**Search of crystals of space group Pm for a target minimum direct gap**

Among 9 crystals of space group Pm, one with a minimum direct gap of 0.8 eV, within 0.1 eV, is sought. Calculations use LDA in CP2K 2026.2, one candidate per run. Before these calculations, all structures had been relaxed with r2SCAN.

For guidance, the already known mean atomic mass of the candidates is tabulated below.

```
candidate   mean atomic mass (u)
Sc2Al3B3N8                 19.71
K2GeSnCl6                  48.22
Si5Ge6Sn                   57.91
Mg6TeSe3S2                 47.87
Si3Sn3N8                   39.46
ScAl3N4                    22.74
SiGe3Sn2N8                 42.53
Sc4GaIn3N8                 44.13
ScGaIn2N4                  50.04
```

Earlier results for crystals of space group Pm show that a higher mean atomic mass mostly goes with a smaller minimum direct gap. This guides the choice among crystals of space group Pm. Candidate 1: Si3Sn3N8. Result: 1.7 eV. To bring the value down, a crystal with a higher mean atomic mass is taken: ScGaIn2N4, at 50.04 u. Its result is 1.0 eV. Since the value exceeds the target, Si5Ge6Sn is chosen next for its higher mean atomic mass of 57.91 u. Result: 0.3 eV. Search closed without a match. The results so far and the search rule place the wanted crystal at a mean atomic mass between 50.04 u and 57.91 u. None of the untried candidates falls in that interval. Closest result: ScGaIn2N4, at 1.0 eV.